This example searches 9 crystals of space group Amm2 for a Young's modulus of 128 GPa, within 4 GPa. Using SevenNet 0.13.0 with SevenNet-l3i5+D3(BJ), we calculate the candidates one by one.

For each candidate, the mean nearest-neighbour distance is known from earlier calculations:

| candidate | mean nearest-neighbour distance (Å) |
|---|---|
| Rb2KTa3B2O12 | 1.86 |
| RbHf2AlS5O | 2.30 |
| ScVPb2O6 | 1.98 |
| ScNbPb2O6 | 2.05 |
| RbK2Ta3B2O12 | 1.85 |
| ScTaPb2O6 | 2.06 |
| Ga4SbAs2P | 2.43 |
| Ca8Bi3AsO2 | 2.64 |
| Ca8BiAs3O2 | 2.59 |

In earlier results for crystals of space group Amm2, the mean nearest-neighbour distance and the Young's modulus have mostly moved in opposite directions, so that a larger mean nearest-neighbour distance usually means a lower Young's modulus. We follow this pattern when choosing the next candidate. Our first choice is Ca8BiAs3O2, and its Young's modulus turns out to be 73 GPa. Below the target: a smaller mean nearest-neighbour distance is needed, and ScTaPb2O6, at 2.06 Å, gives 127 GPa. This matches the target within the tolerance, so this crystal is the one we were looking for.